Aim: find the pressure at which YGaN2 (P-4m2) has a lattice parameter a of 3.421 Å, within 0.003 Å. The runs use PBEsol in ABINIT. The set-up allows 0, 2.5, 5 and 7.5 GPa only, so any answer has to come from one of these.

We begin at 0 GPa, which gives 3.460 Å.

Current result too high. Physically, pressure usually shortens the lattice parameters. That points towards 5 GPa, which returns 3.422 Å. That is within the tolerance of the target, so the search stops here after two runs.